We screen 16 crystals of space group I-4m2 for an elastic constant C11 of 352 GPa, with a tolerance of 20 GPa. Each calculation uses LDA in VASP 6.6.1 and treats a single candidate.

For each candidate, the formation energy is known from previous calculations. These values are shown below.

| candidate | formation energy (eV/atom) |
|---|---|
| TaNbB2O8 | −3.101 |
| Mg2CdHg2S5 | −0.835 |
| HfGeO4 | −2.913 |
| TaAlO4 | −3.269 |
| GaIn2P3 | −0.262 |
| HfSiO4 | −3.371 |
| Al2InAs3 | −0.367 |
| Cd3Te2Se | −0.406 |
| GaB2PN2 | −0.526 |
| Al5SbAs2P2 | −0.420 |
| Hf2SiSnO8 | −3.157 |
| ScTaO4 | −3.559 |
| Al3Sb2As | −0.220 |
| Mg2CdHg2Se5 | −0.671 |
| Ga5SbAs2P2 | −0.279 |
| Mg2CdHg2Te5 | −0.454 |

The choice of candidates follows a trend in earlier results for crystals of space group I-4m2. There, a higher formation energy mostly comes with a lower elastic constant C11.

Our first candidate, Mg2CdHg2S5, yields 96 GPa. Since the value is below the target, we try HfGeO4, with a lower formation energy of −2.913 eV/atom. This gives 356 GPa. With this result inside the tolerance, the search identifies this crystal and stops.